The biaxial strain in the (001) plane at which the minimum direct gap of SiO2 (C2) reaches 5.67 eV, within 0.01 eV, was sought by calculations at the PBEsol level with VASP. Only the settings -2, -1, 0, +1 and +2 % can be used for the runs.

At 0 %, a value of 5.75 eV was obtained in the first run. With the value above the target and only one run available, a second point was required. At -2 %, 5.78 eV was obtained. The last step went in the wrong direction. The next run was therefore made on the other side, at +1 %, and gave 5.72 eV. As the last step fell short in the correct direction, the next run was performed at +2 %. It gave 5.67 eV. The target of 5.67 eV is thus met within the tolerance, and the search is ended after four runs.